# A crystal with a chosen ionisation energy among films with (100) faces

Among 11 films with (100) faces, we search for an ionisation energy of 7.32 eV, with a tolerance of 0.10 eV. The ionisation energy is calculated for one candidate after another, with PBE in GPAW 26.7.0.

The table below lists the mean nearest-neighbour distance of each candidate. These values come from earlier calculations.

| candidate | crystal structure | film | mean nearest-neighbour distance (Å) |
|---|---|---|---|
| Ga3SbAs2(100) | I-4m2 | 4.2 Å | 2.480 |
| In5As2P3(100) | Imm2 | 6.4 Å | 2.579 |
| SnO2(100) | rutile | 4.8 Å | 2.026 |
| BiSbSe3(100) | Pnma | 11.6 Å | 2.718 |
| ZrTiO4(100) | I-4m2 | 5.9 Å | 1.906 |
| Si3GeC2(100) | C2 | 15.2 Å | 1.983 |
| SiO2(100) | P4_12_12 | 12.7 Å | 1.604 |
| Mn2HgS3(100) | Imm2 | 8.1 Å | 2.393 |
| MgHg2Te2Se(100) | I-4m2 | 9.2 Å | 2.730 |
| CaTa2O6(100) | P4_2/mnm | 4.9 Å | 1.923 |
| Pb3TeSe2(100) | Immm | 12.8 Å | 2.948 |

Earlier results for films with (100) faces show a trend. Those with a larger mean nearest-neighbour distance mostly have a lower ionisation energy. I used this to choose the next candidate.

The search begins with Ga3SbAs2(100). Its ionisation energy is 4.90 eV. That value is too low. We move to a smaller mean nearest-neighbour distance and take SiO2(100), whose mean nearest-neighbour distance is 1.604 Å. The result is 7.25 eV. It meets the target within the tolerance. The search needed two runs to find this crystal.